Searching crystals that contain indium for a target shear modulus

Target: a shear modulus of 31.23 GPa, within 2.00 GPa, among 13 crystals that contain indium. Candidates were calculated one by one with PBEsol in VASP.

From earlier calculations, the candidates have the following formation energies:

```
candidate,formation energy (eV/atom)
InCuSe2 (P3m1),-0.349
Sc2GaInSe6 (R3),-1.010
AlGaIn2S6 (P-6m2),-0.637
ScAl2InN4 (I-4),-1.150
YSc4InN6 (Cm),-1.641
In2SbP (R-3m),-0.009
Al2In2As3P (Amm2),-0.316
TiInAu (half-Heusler),-0.319
In3AuP2Te2 (P-4m2),-0.163
AgInTe2 (I-42d),-0.222
Ga3InSb4 (P-4m2),-0.094
YIn3 (Cu3Au type),-0.492
In3CuP2Te2 (P-4m2),-0.202
```

For crystals that contain indium, earlier results show that a higher formation energy mostly goes with a lower shear modulus. The choice of candidate follows this.

For InCuSe2, the first candidate, the shear modulus is 18.42 GPa. The result is below the target, so we moved to YIn3, whose formation energy is lower at −0.492 eV/atom. It gives 30.41 GPa. So this is the one, and the search is complete after two runs.